Which of these 14 crystals of two elements reaches a transverse speed of sound of 1.80 km/s, within 0.10 km/s? Candidates are calculated singly with PET-OMAD-S in UPET 0.3.1. The mean atomic mass of each candidate is already known:

```
candidate             mean atomic mass (u)
ZrZn (CsCl type)                     78.30
Ca2Ge (antifluorite)                 50.93
V3Ir (Pm-3n)                         86.26
YCu (CsCl type)                      76.23
CoSb3 (Im-3)                        106.05
Ge3C (Pmn2_1)                        57.48
BeH2 (P3_121)                         3.68
Si7C (Amm2)                          26.08
Ta2P3 (Pnma)                         90.96
LiGa (Fd-3m)                         38.33
In2Rh (antifluorite)                110.85
FeSe2 (Pa-3)                         71.26
Al5Mo (P6_322)                       38.48
CaPb3 (Cu3Au type)                  165.42
```

Earlier results for crystals of two elements show that a higher mean atomic mass mostly goes with a lower transverse speed of sound. This guides the choice.

Calculating Si7C first yields a transverse speed of sound of 4.86 km/s. To bring the value down, we choose a higher mean atomic mass. In2Rh has 110.85 u and gives 1.75 km/s. This crystal meets the tolerance and ends the search.